### Which of the zinc-doped crystals has the wanted substitution energy

The search covers 11 zinc-doped crystals. The goal is a substitution energy of 4.35 eV, within 0.09 eV. Each candidate is calculated in turn with r2SCAN in GPAW.

The distance to the site's neighbours of each candidate is known from earlier calculations. The table lists it.

```
candidate   crystal structure                      defect  mean distance to neighbours (Å)
MgO                 rock salt  Zn-doped, cell of 32 atoms                             2.13
GaAlAs2                  P3m1  Zn-doped, cell of 36 atoms                             2.45
AlCuO2                   R-3m  Zn-doped, cell of 28 atoms                             1.99
Al3As2P                 I-4m2  Zn-doped, cell of 30 atoms                             2.42
AlGa2As3               P6_3mc  Zn-doped, cell of 36 atoms                             2.44
SiC                  wurtzite  Zn-doped, cell of 36 atoms                             2.04
NaBiF4                   R-3m  Zn-doped, cell of 24 atoms                             2.30
TaNbGa6                P4/mmm  Zn-doped, cell of 32 atoms                             2.80
AlGaIn2As4               P3m1  Zn-doped, cell of 32 atoms                             2.48
Al6As5P                    Pm  Zn-doped, cell of 24 atoms                             2.43
V2AlC                P6_3/mmc  Zn-doped, cell of 32 atoms                             2.81
```

Among zinc-doped crystals, those with a larger distance to the site's neighbours mostly have a lower substitution energy. Earlier results show this. The search uses it.

Zn-doped AlGa2As3 goes first and gives 0.82 eV.

Since this falls short of the target, the search moves to a smaller distance to the site's neighbours. Zn-doped SiC has 2.04 Å and gives 4.41 eV.

This is the crystal that was sought. The search ends.